**The pressure at which Lu (hcp) reaches a given shortest interatomic distance**

To find the pressure at which Lu (hcp) has a shortest interatomic distance of 3.389 Å (within 0.002 Å), calculations were run with PBE using the unnamed code. The data set contains runs for -1, 0, 0.3, 0.7, 1.5, 3, 5 and 10 GPa, and for no other settings.

The first setting tried is 5 GPa, and the result is 3.296 Å. The current value is too low, and pressure usually brings the atoms closer together. The search therefore moves to 3 GPa, which gives 3.333 Å. A straight line through the last two runs reaches the target at about -0.03 GPa. The nearest available setting is 0 GPa, which gives 3.400 Å. Since the results at 0 GPa and 3 GPa lie on either side of the target, a run is made at 0.7 GPa in between. The result is 3.383 Å. A linear estimate from the last two runs gives about 0.45 GPa. The next run is therefore at 0.3 GPa, the nearest available setting, and the result is 3.393 Å. The results for 0.3 GPa and 0.7 GPa bracket the target of 3.389 Å. These are neighbouring settings, and neither gives a result inside the tolerance. The best available is 0.3 GPa, which gives 3.393 Å. Drawing a straight line between the two results, the target would be reached at about 0.46 GPa.